### The pressure at which CaAl2 (cubic Laves) reaches a target volume per atom

We determine the pressure for which the volume per atom of CaAl2 (cubic Laves) equals 21.21 Å³ within 0.03 Å³, and we do so by running CHGNet 0.3.0 calculations in the chgnet package. For this question, the available settings are 0, 0.5, 1 and 2 GPa, and we cannot compute any values in between.

The search starts at 0 GPa, where the result is 21.41 Å³.

The current value is too high, and pressure lowers the volume per atom. The next setting is therefore 1 GPa. It returns 21.03 Å³.

We fit a straight line to the last two runs and find the target at roughly 0.53 GPa. Running at 0.5 GPa, the nearest available setting, gives 21.20 Å³.

This meets the target of 21.21 Å³ within the tolerance, and the search finishes after three runs.

Here are all the runs described above, listed from first to last:

| pressure (GPa) | volume per atom (Å³) |
|---|---|
| 0 | 21.41 |
| 1 | 21.03 |
| 0.5 | 21.20 |